A target minimum direct gap among sheets that contain tin

Which of 11 sheets that contain tin reaches a minimum direct gap of 1.23 eV, within 0.05 eV? PBEsol calculations in GPAW test one candidate at a time. Each candidate's mean nearest-neighbour distance, taken from earlier calculations:

<table>
<tr><th>candidate</th><th>mean nearest-neighbour distance (Å)</th></tr>
<tr><td>ScSnSbSe4</td><td>2.7744</td></tr>
<tr><td>CdSnS2</td><td>2.4889</td></tr>
<tr><td>Mg2SnBr6</td><td>2.7038</td></tr>
<tr><td>Sn2Pb2P2IBr</td><td>2.7138</td></tr>
<tr><td>ZrSn3S8</td><td>2.5552</td></tr>
<tr><td>CdSnAs2S6</td><td>2.3028</td></tr>
<tr><td>SrSn3O4</td><td>2.1953</td></tr>
<tr><td>Pt3SnS8</td><td>2.3967</td></tr>
<tr><td>InSnSbTe4</td><td>2.9950</td></tr>
<tr><td>Pt2SnSe6</td><td>2.5197</td></tr>
<tr><td>Sn3TeSeS4</td><td>2.6132</td></tr>
</table>

Since a larger mean nearest-neighbour distance has mostly meant a smaller minimum direct gap for sheets that contain tin in earlier results, the next candidate is picked by its mean nearest-neighbour distance.

Starting with SrSn3O4, the calculated minimum direct gap is 1.70 eV. The result is too high. Next comes CdSnAs2S6, whose mean nearest-neighbour distance is larger (2.3028 Å). It gives 1.41 eV. A straight line through the two latest results reaches the target at a mean nearest-neighbour distance of about 2.3695 Å. Next is Pt3SnS8, the closest left at 2.3967 Å, giving 1.64 eV. Against the rule of thumb, Pt3SnS8 lands further from the target. The mean nearest-neighbour distance alone does not decide the result, and the search continues. To come down, the next choice is Pt2SnSe6, whose mean nearest-neighbour distance of 2.5197 Å is larger. It gives 1.31 eV. From the last two results, a straight line points to a mean nearest-neighbour distance near 2.5495 Å. ZrSn3S8 is nearest among those left, with 2.5552 Å, and gives 1.21 eV. With this result the search has found its crystal, after five runs.